Search among sheets that contain iodine for a set band gap

Target: a band gap of 1.23 eV, within 0.10 eV, for one of 11 sheets that contain iodine. Calculations are done one at a time with PBE+D3(BJ) in Quantum ESPRESSO 7.5.

Listed here: mean nearest-neighbour distance for every candidate, taken from earlier calculations.

| candidate | form | mean nearest-neighbour distance (Å) |
|---|---|---|
| BiSbS2I2 | single layer | 2.7532 |
| BiIO | 2 layers | 2.6918 |
| Zn2PI | single layer | 2.4067 |
| AgI | 3 layers | 2.8909 |
| MgIBr | 2 layers | 2.7749 |
| Sr2CuI2O2 | 2 layers | 2.5604 |
| SnPbI4 | single layer | 3.2028 |
| HgI2 | 3 layers | 2.8364 |
| LaI3 | 2 layers | 3.1654 |
| BiTeI | 3 layers | 3.1179 |
| Be2PI | 2 layers | 2.1713 |

Earlier results for sheets that contain iodine show that those with a larger mean nearest-neighbour distance mostly have a larger band gap. This guides the choice.

For Sr2CuI2O2, taken first, the band gap is 0.00 eV. The result lies below the target. The next candidate therefore has a larger mean nearest-neighbour distance: AgI, at 2.8909 Å, which gives 1.49 eV. The last two results, joined by a straight line, point to a mean nearest-neighbour distance of about 2.8332 Å. Taking HgI2, at 2.8364 Å, gives 1.28 eV. That matches. Search done after three runs.